# In-plane stress of WSi2 (P6_222) as a function of biaxial strain in the (11-20) plane

The aim here is to find the biaxial strain in the (11-20) plane at which WSi2 (P6_222) has an in-plane stress of -8.8 GPa, within 1.0 GPa. The in-plane stress was calculated with r2SCAN+rVV10 in VASP 6.6.1. Only the settings -2, -1, +1 and +2 % are accessible in these calculations.

The search begins at -2 %, with a result of -12.5 GPa. At this point the value is too low. It is known that more stretching needs more tensile stress. Following this, we chose +1 %, which gives 5.4 GPa.

The linear estimate based on the last two runs is about -1.4 %. At -1 %, the nearest setting available, the result is -6.0 GPa. The target of -8.8 GPa lies between the results for the neighbouring settings -2 % and -1 %, but neither result is within the tolerance. The closest is -1 %, with -6.0 GPa. A straight line between the two results reaches the target at about -1.4 %.